This entry records a search over pressure for Ga7Te10 (R32). The target is a volume per atom of 29.46 Å³, within 0.30 Å³, and each run is an r2SCAN calculation in VASP 6.6.1. The available runs cover 0, 2, 4, 6 and 8 GPa and nothing in between.

The first run, at 8 GPa, gives 26.69 Å³. With the value too low, I used what is known from physics: pressure lowers the volume per atom. That pointed me to 4 GPa, and the run gave 28.71 Å³.

Drawing a straight line through the last two results puts the target at about 2.5 GPa. At 2 GPa, the nearest setting I can use, the result is 30.17 Å³. The search ends without a match. The target, 29.46 Å³, falls between the results for the neighbouring settings 2 GPa and 4 GPa, and neither of them is close enough. I list 2 GPa as the nearest, with 30.17 Å³. Interpolating linearly between the two, I would expect the target at about 3.0 GPa.

The table below gives every run, in the order in which I ran them.

\begin{tabular}{lr}
\hline
pressure (GPa) & volume per atom (Å³) \\
\hline
8 & 26.69 \\
4 & 28.71 \\
2 & 30.17 \\
\hline
\end{tabular}